For BN (zinc blende), the question was at which pressure its minimum direct gap would equal 9.544 eV, to within 0.005 eV. Runs with r2SCAN in VASP were made to answer it. Runs could be performed only at 0, 2, 4, 6 and 8 GPa.

Starting at 0 GPa, the first result was 9.533 eV. Since the first run was at the limit of the range and gave too low a value, every remaining candidate lay on one side of it. The following run used 4 GPa and returned 9.583 eV. The results at 0 GPa and 4 GPa bracketed the target, and a run at 2 GPa, between them, gave 9.558 eV. For 0 GPa and 2 GPa, two neighbouring settings, the results enclosed the target of 9.544 eV without either coming within the tolerance. I therefore recorded 0 GPa as the closest, with 9.533 eV. Along a straight line between the two results, the target was reached at about 0.9 GPa.

The complete sequence of runs is summarised in the table that follows.

| pressure (GPa) | minimum direct gap (eV) |
|---|---|
| 0 | 9.533 |
| 4 | 9.583 |
| 2 | 9.558 |